The task is to find, among 15 crystals that contain gallium, one whose band gap is 3.339 eV within 0.100 eV. Calculations use RPBE in GPAW 26.7.0, one crystal at a time. Structural relaxation used a different method, r2SCAN. The mean atomic mass of each candidate is already known:

| candidate | structure | mean atomic mass (u) |
|---|---|---|
| GaInBi2 | R-3m | 151 |
| AlGaO3 | Cm | 29 |
| AlGa2As2P | Pm | 58 |
| GaIn3Se4 | I-42m | 91 |
| Ga4BiAs3 | Pmm2 | 89 |
| GaInSb2 | R-3m | 107 |
| AlGaIn4As6 | Cm | 84 |
| LuGaO3 | P6_3/mmc | 59 |
| AlGaIn2S6 | P-6m2 | 52 |
| AlGaIn2Sb4 | P-4m2 | 102 |
| Ga2PN | P3m1 | 46 |
| GaInSbN | P3m1 | 80 |
| AlGaIn2As4 | P-4m2 | 78 |
| GaInAs2 | R-3m | 84 |
| GaIn3S4 | I-42m | 68 |

Guide for crystals that contain gallium, from earlier results: a higher mean atomic mass mostly comes with a smaller band gap.

1. For AlGaIn2S6, the first candidate, the result is 0.426 eV.
2. Too low, so next is AlGaO3, with its lower mean atomic mass (29 u). It comes out at 3.393 eV.

The match to 3.339 eV identifies this crystal as the one sought. Two runs were made in all.